## Finding the strain along a shortest lattice vector under uniaxial stress that gives InS (single layer) a chosen electron affinity

At which strain along a shortest lattice vector under uniaxial stress does the electron affinity of InS (single layer) reach 4.50 eV, within 0.01 eV? We answer this with PBEsol calculations in GPAW 26.7.0. We can run the calculation only at 0, +1.5, +3 and +4.5 %.

We begin at +1.5 % and obtain 4.54 eV. The result lies above the target. Since a single run does not show the direction, we try 0 % next and obtain 4.48 eV. The target 4.50 eV falls between the results for 0 % and +1.5 %, which neighbour each other among the settings. Since neither result lies within the tolerance, the search ends with 0 % as the closest setting, at 4.48 eV. A straight line between the two results reaches the target near +0.5 %.